We want to know at which biaxial strain in the (001) plane the mean nearest-neighbour distance of KNiPS4 (P4_2/mnm) comes to 2.258 Å, give or take 0.001 Å. The calculations were done with r2SCAN in VASP. Keep in mind that we can run it at 0, +1, +2 and +3 %, and at no other setting.

At 0 %, the first calculation gave 2.245 Å. The value so far is too low. Since stretching a crystal usually moves its atoms apart, the next setting belongs on the side that corrects this, so I tried +1 %, which gives 2.249 Å.

Drawing a straight line through the last two results puts the target at roughly +3.2 %. The closest setting I could use was +3 %, and it gave 2.258 Å. This result is close enough to 2.258 Å, so no further runs are needed. The search took three runs in total.